Which of 10 crystals of two elements has an effective hole mass of 1.07 mₑ, to within 0.04 mₑ? To answer this, candidates are calculated one after another with SCAN in GPAW. The candidates and their band gap, as known from earlier calculations, are given in the table below.

```
candidate           band gap (eV)
CdSe (zinc blende)            0.9
CaF2 (fluorite)               8.0
CdS (zinc blende)             1.5
KI (rock salt)                4.6
MgS (rock salt)               3.5
SrS (rock salt)               2.9
CaS (rock salt)               2.8
PbTe (rock salt)              0.9
RbI (CsCl type)               4.1
SiGe (zinc blende)            0.8
```

The choice of candidates is guided by earlier results for crystals of two elements, in which a larger band gap mostly accompanies a larger effective hole mass. For PbTe, the first candidate, the effective hole mass comes out as 0.10 mₑ. Since the result is too low, the search moves to a larger band gap. The candidate KI, whose band gap is 4.6 eV, gives 1.08 mₑ. This result matches the target within the tolerance, so the crystal is the one being looked for. The search required two runs.